For Ru2N (R-3m), the shear strain between [0001] and [1-100] is sought at which the mean nearest-neighbour distance comes to 2.130 Å, within 0.005 Å. Each run is a calculation with MACE-MPA-0 in MACE. The set of settings at which calculations were possible is limited to 0, +1.8, +3.6 and +5.4 %.

At +3.6 %, the initial run yields 2.099 Å. The result falls short of the target, but one run alone does not show which way to move. A second run at +1.8 % gives 2.130 Å. Since this agrees with the target of 2.130 Å to within the tolerance, the search concludes after two runs.